# Which of the crystals that contain antimony has the mean nearest-neighbour distance we are after

Which of the 11 crystals that contain antimony has a mean nearest-neighbour distance of 2.64 Å, give or take 0.02 Å? I checked one candidate at a time with PBE calculations in VASP. The table gives the mean atomic mass, known beforehand, for each candidate.

| candidate | structure | mean atomic mass (u) |
|---|---|---|
| Ga2SbAs | P3m1 | 84.0 |
| AlGa3In2Sb6 | P3m1 | 99.7 |
| Ta3SbN4O4 | Cm | 65.4 |
| Na2SbH2Br | Pm | 41.6 |
| Hf3Sb2S3 | P-62m | 109.4 |
| RbRu2SbO6 | P4/mmm | 50.5 |
| GaInSbP | P222_1 | 84.3 |
| K3Zn2HgSb3 | R32 | 90.4 |
| Zn3GaAu3Sb | R3m | 122.3 |
| AlGa2Sb3 | Cm | 88.6 |
| Ta3SbSe10 | P4mm | 103.9 |

Earlier results for crystals that contain antimony show that those with a higher mean atomic mass mostly have a larger mean nearest-neighbour distance as well, so I used that to guide the choice.

I started with Na2SbH2Br, which gave 2.25 Å. With the result too low, Ta3SbN4O4 came next because of its higher mean atomic mass (65.4 u). It gave 1.96 Å. For Ta3SbN4O4 the result went the opposite way from what the mean atomic mass suggested, so the mean atomic mass is not the only factor. Since the result was too low, I moved to a crystal with a higher mean atomic mass, Zn3GaAu3Sb (122.3 u), and got 2.68 Å. That is too high, so the next candidate needed a lower mean atomic mass: Hf3Sb2S3, with 109.4 u. It gave 2.63 Å. That matches the target of 2.64 Å, so the search among the crystals ended here after four runs.